### Looking through crystals of space group P3m1 that contain tellurium for the required Young's modulus

The task is to find, among 12 crystals of space group P3m1 that contain tellurium, a crystal whose Young's modulus is 24.6 GPa to within 1.0 GPa. Each candidate is calculated separately using SevenNet 0.13.0 with SevenNet-0.

For each candidate, the formation energy from earlier calculations is listed below.

| candidate | formation energy (eV/atom) |
|---|---|
| Cd6TeSeS4 | -0.59 |
| AlAuTe2 | -0.30 |
| Cd8Te4Se3S | -0.54 |
| Zn4TeSe2S | -0.65 |
| Sn2PbTe2Se | -0.40 |
| Zn2HgTe2Se | -0.40 |
| ZnCd3Te2Se2 | -0.53 |
| Zn4TeSe3 | -0.65 |
| Zn6TeSe5 | -0.67 |
| Mg3TeS2 | -1.19 |
| Mg6TeSeS4 | -1.27 |
| Cd2TeS | -0.53 |

For crystals of space group P3m1 that contain tellurium, the Young's modulus is mostly lower where the formation energy is higher, according to earlier results. This guided my choice. First I calculated Cd8Te4Se3S, and the Young's modulus is 26.1 GPa. Above target, so the next candidate is ZnCd3Te2Se2, with a higher formation energy of -0.53 eV/atom. It gives 30.8 GPa. The rule of thumb failed for ZnCd3Te2Se2, whose result moved away from the target. The formation energy alone does not settle it, so the search continues. Since the result is too high, I moved to AlAuTe2, whose formation energy is higher at -0.30 eV/atom. The result is 25.0 GPa. This crystal meets the target of 24.6 GPa, and I stopped the search here.